Search among crystals that contain germanium for a target formation energy

Among 14 crystals that contain germanium, a crystal with a formation energy of -2.0579 eV/atom, within 0.1000 eV/atom, is sought. Each formation energy comes from a SevenNet-0 calculation in SevenNet, done one candidate after another.

Known values of mean atomic mass for all candidates are as follows.

\begin{tabular}{lr}
\hline
candidate & mean atomic mass (u) \\
\hline
HfTiGe2O8 (Pm) & 42 \\
SiGe2SnO8 (P2) & 35 \\
NaLiMgGeO4 (Cm) & 24 \\
BaGe2O5 (P-1) & 45 \\
GeSnSb4S8 (Cm) & 67 \\
Si2Ge3Sn3 (P3m1) & 79 \\
Si3GeSn2 (P3m1) & 66 \\
HfGeO4 (P-6m2) & 53 \\
Ge2SiN4 (P2\_1/m) & 33 \\
ZrGeO3 (Amm2) & 42 \\
ScNi2Ge2 (I4/mmm) & 62 \\
CoAg2GeSe4 (Pmn2\_1) & 83 \\
NiPtGe2 (P2\_1/m) & 100 \\
Zr2HfGeO8 (P-4m2) & 47 \\
\hline
\end{tabular}

In earlier results for crystals that contain germanium, crystals with a higher mean atomic mass mostly show a higher formation energy, and the candidates are chosen accordingly.

Starting with ScNi2Ge2, the formation energy comes out as -0.6156 eV/atom. Since the result is too high, Ge2SiN4 is chosen for its lower mean atomic mass (33 u). It gives -0.4548 eV/atom. Ge2SiN4 moved the result away from the target. Mean atomic mass is evidently not the only factor, and the search continues. NaLiMgGeO4 follows, as its mean atomic mass of 24 u is lower and the last result was too high. The result is -2.0501 eV/atom. Here the result falls within the tolerance, identifying this crystal as the one looked for.